The biaxial strain in the (001) plane giving InAg6Sn (P4/mmm) a volume per atom of 19.104 Å³ (within 0.030 Å³) is sought. Each run uses MACE-MPA-0 in MACE. Runs are available only at -4.5, -3, -1.5 and 0 %.

Start at 0 %. Result: 19.269 Å³. -3 % was chosen next because stretching a crystal usually gives it more volume and the value so far is too high. It gives 18.918 Å³. From a linear fit to the last two runs, target near -1.4 %. Closest setting -1.5 % gives 19.108 Å³. That meets the tolerance. No further runs needed.